## Exercise: screening films that contain molybdenum for a target density of states near the Fermi level

We are given 13 films that contain molybdenum. We look for one whose density of states near the Fermi level equals 0.431 states/eV per atom to within 0.020 states/eV per atom. Each candidate is calculated separately with PBEsol in GPAW. Earlier calculations give the mean nearest-neighbour distance of each candidate. The table below lists these values.

| candidate | crystal structure | film | mean nearest-neighbour distance (Å) |
|---|---|---|---|
| TiMoSi(001) | – | 7 Å, Mo at the surface | 2.552 |
| AlMoGe(001) | – | 8 Å, Al at the surface | 2.614 |
| MoGe(001) | P2_13 | 9.9 Å | 2.517 |
| ZrTiMo2C4(010) | C2/m | 7.7 Å | 2.075 |
| AlMoB(001) | Cmcm | 9.3 Å | 2.141 |
| MoAs2(100) | C2/m | 11.9 Å | 2.543 |
| MoCS(010) | Cmc2_1 | 15.1 Å | 1.865 |
| Nb2WMo3(010) | Cmm2 | 9.0 Å | 2.688 |
| MnMo(010) | Cmmm | 12.7 Å | 2.542 |
| In2WMoAs2(010) | C2/m | 8.3 Å | 2.612 |
| MoB(001) | Cmcm | 7.7 Å | 2.031 |
| Fe2MoB4(001) | Immm | 18.8 Å | 1.937 |
| NbW2Mo4(0001) | – | 13 Å, Nb at the surface | 2.633 |

Among films that contain molybdenum, a larger mean nearest-neighbour distance mostly goes with a higher density of states near the Fermi level. This is known from earlier results. It helps us choose the next candidate.

We start with MoAs2(100). The calculation gives 0.588 states/eV per atom.

The result exceeds the target. The next candidate should have a smaller mean nearest-neighbour distance. We take AlMoB(001), whose mean nearest-neighbour distance is 2.141 Å, and obtain 0.439 states/eV per atom.

That is close enough to 0.431 states/eV per atom. This crystal is our answer.